### Finding the pressure that gives MgTiO3 (P4mm) a chosen band gap

In this part I wanted to find out at which pressure the band gap of MgTiO3 (P4mm) reaches 3.905 eV, within 0.030 eV. To answer this I ran calculations with G0W0@PBE in ABINIT. For the geometry of each crystal I used structures relaxed earlier with LDA. I could only run the calculations at 0, 5, 10 and 15 GPa.

The first calculation was at 5 GPa, and the result was 4.145 eV.

Since the result was too high and a single run did not show the direction, I ran a second calculation at 0 GPa, which gave 4.476 eV.

I drew a straight line through my last two results, which crosses the target near 8.6 GPa. The nearest setting available was 10 GPa, giving 3.971 eV.

The last step went the right way but not far enough, so I went further on to 15 GPa. This gave 3.903 eV.

The result is within the tolerance, which ended the search after four runs.

From an interpolation between the runs, 3.905 eV itself would be reached at about 14.85 GPa.